### Which biaxial strain in the (0001) plane brings ZnCdTe2 (P3m1) to the wanted mean nearest-neighbour distance?

The task is to find the biaxial strain in the (0001) plane that brings the mean nearest-neighbour distance of ZnCdTe2 (P3m1) to 2.748 Å, within 0.001 Å. Calculations with PBE in Quantum ESPRESSO answer it. We restrict the search to -1, 0, +1 and +2 %, since the setup allows runs at these settings only.

We begin with a run at +1 %, which gives 2.740 Å. The current value is too low, and stretching a crystal usually moves its atoms apart. The next run therefore uses +2 % and returns 2.748 Å. That meets the tolerance, and the search for 2.748 Å ends here.